Using PW91 in SIESTA, I search for the strain along [100] under uniaxial stress that gives MgCuPCl (Pmm2) a uniaxial stress of 0.472 GPa, with a tolerance of 0.060 GPa. Calculations can be run at -1.5, -0.75, +0.75 and +1.5 %, but not at values in between or beyond these.

Starting at +0.75 %, I get 0.335 GPa. So far the result has been too low. More stretching needs more tensile stress, which is why I chose +1.5 % for the next run. The result was 0.651 GPa. No setting meets the target. Settings +0.75 % and +1.5 % are neighbours, and 0.472 GPa falls between their results, yet both miss by more than the tolerance. I report +0.75 % as the closest, at 0.335 GPa, and note that linear interpolation puts the target near +1.08 %.